For ZrN (NiAs type), find the biaxial strain in the (10-10) plane that gives a volume per atom of 12.62 Å³, within 0.02 Å³. Method PBE, program SIESTA. Choice of setting is restricted to 0, +0.75, +1.5 and +2.25 %.

Beginning at 0 %: 12.22 Å³.
Because stretching a crystal usually gives it more volume and the current value is too low, +1.5 % is tried next. It gives 12.49 Å³.
By a linear estimate the target lies at about +2.22 %. Next run at +2.25 %, the nearest setting: 12.62 Å³.
That meets the target of 12.62 Å³ within tolerance after three runs. Search complete.